Setting the strain along [100] under uniaxial stress to reach a chosen uniaxial stress in Sc2TaNbO8 (P2)

For Sc2TaNbO8 (P2), we search for the strain along [100] under uniaxial stress that brings the uniaxial stress to -1.8 GPa. A result within 0.4 GPa counts as a match. The method is LDA, and the program is SIESTA. The runs are limited to -2.4, -1.2, +1.2 and +2.4 %.

We start at -2.4 %. The result is -3.3 GPa. The result was too low, so the setting had to change. From physics, more stretching needs more tensile stress. This points to -1.2 %, which gave -1.7 GPa. With -1.2 % we get -1.7 GPa, which meets the target. The search is finished after two runs. An interpolation between the runs puts the exact value of -1.8 GPa at about -1.27 %.